Among 9 single layers, we seek one whose electron affinity equals 3.80 eV within 0.08 eV. The electron affinity is computed with WC in GPAW, for a single candidate per run. The crystal structures had been relaxed with r2SCAN before these calculations.

Earlier calculations already give the band gap for every candidate. These values are collected in the following table.

\begin{tabular}{lr}
\hline
candidate & band gap (eV) \\
\hline
W2MoTe4Se2 & 1.126 \\
GeAs & 1.553 \\
ZrHfS4 & 1.062 \\
Hf2SeS3 & 0.968 \\
ZrHfO4 & 4.290 \\
Sn2SeS3 & 1.038 \\
Al6TeSe5 & 1.952 \\
AlTe & 1.874 \\
ZrHfSe4 & 0.428 \\
\hline
\end{tabular}

For single layers, earlier results indicate that the electron affinity is mostly smaller when the band gap is larger. The next candidate is chosen with this in mind.

The first candidate is ZrHfSe4. Its electron affinity comes out as 5.17 eV. Too high. The next candidate should have a larger band gap, so we take Al6TeSe5, whose band gap is 1.952 eV. Result: 3.32 eV. The last two results, on a straight line, point to a band gap of roughly 1.557 eV. Among those left, GeAs is closest (1.553 eV). Result: 3.60 eV. A straight line through the last two results puts the target at a band gap of about 1.268 eV. Of the remaining candidates, W2MoTe4Se2 (1.126 eV) comes nearest. It gives 3.81 eV. That meets the target of 3.80 eV, so the search stops with this crystal.